Screening crystals that contain platinum for a target maximum atomic spin moment

Which of 11 crystals that contain platinum has a maximum atomic spin moment of 0.8 μB, within 0.1 μB? The maximum atomic spin moment is calculated with WC in Quantum ESPRESSO, one candidate at a time. These calculations use structures that had already been relaxed with PBEsol.

Earlier calculations give the density of states near the Fermi level of each candidate, as listed in the table below.

```
candidate           DOS within 0.2 eV of the Fermi level (states/eV per atom)
FeCoPt2 (Pmmm)                                                            1.8
Fe2CoPt (Cmmm)                                                            0.9
Fe5Pd4Pt (P4/mmm)                                                         0.6
CoPtRhRu (P4mm)                                                           1.2
Ni2PdPt (C2/m)                                                            1.5
FePt (P4/mmm)                                                             0.6
Fe3Pt (Cu3Au type)                                                        1.1
Fe2PdPt (Cmmm)                                                            0.6
CoPtIrRu (P4mm)                                                           1.1
FeNiPt (Imm2)                                                             0.8
CoCu4Pt (R-3m)                                                            1.2
```

For crystals that contain platinum, earlier results show that density of states near the Fermi level and maximum atomic spin moment mostly move in opposite directions: a higher density of states near the Fermi level usually means a smaller maximum atomic spin moment. The choice follows from this.

We begin with CoPtIrRu. Its maximum atomic spin moment comes out as 1.5 μB. Too high. A higher density of states near the Fermi level should help, so the next candidate is Ni2PdPt, with a density of states near the Fermi level of 1.5 states/eV per atom. It gives 0.8 μB. Its value matches the target of 0.8 μB within the tolerance, and the search stops after two runs.